## Selecting from crystals that contain aluminium for a required density

The question here is which of 13 crystals that contain aluminium has a density of 7.38 g/cm³, within 0.20 g/cm³. We calculate the density for one candidate at a time, using PBEsol in SIESTA. The mean atomic mass is known beforehand for all candidates and is given in the following table.

```
candidate          mean atomic mass (u)
GaAlN2 (P-4m2)                       31
AlIn (rock salt)                     71
Al3Ga4As7 (R3m)                      63
Li4AlGa3O8 (C2)                      24
ScAl2RuO6 (R3)                       30
AlW3MoS8 (R3m)                       72
HfAlPd2 (I4/mmm)                    105
Zn2AlCuS4 (I-42m)                    44
AlGa2AsP2 (I-4m2)                    51
TiTa2AlC2 (P3m1)                     77
VAlSe2O2 (Cmmm)                      45
Sc2AlGaO6 (P-6m2)                    28
AlGa2InS6 (R3)                       47
```

To choose among the candidates, we relied on a trend seen in earlier results for crystals that contain aluminium: a higher mean atomic mass mostly comes with a higher density.

1. We start with AlGa2AsP2, which gives 3.92 g/cm³.
2. The result is below the target. We therefore pick TiTa2AlC2, whose mean atomic mass is higher at 77 u, and obtain 9.92 g/cm³.
3. A straight-line estimate through the latest two results gives a mean atomic mass of about 66 u. Of the candidates not yet calculated, Al3Ga4As7 lies nearest, at 63 u, and yields 4.53 g/cm³.
4. A linear estimate from the last two results gives a mean atomic mass of about 70 u. The closest remaining candidate is AlIn, at 71 u. It gives 5.00 g/cm³.
5. To bring the value up, we take AlW3MoS8, which has a higher mean atomic mass (72 u). This gives 6.85 g/cm³.

After five runs, the search ends without a match. The results so far and the rule that guided the search both point to a wanted crystal with a mean atomic mass between 72 u and 77 u, but none of the candidates not yet tried falls in that range. The closest result was that of AlW3MoS8, at 6.85 g/cm³.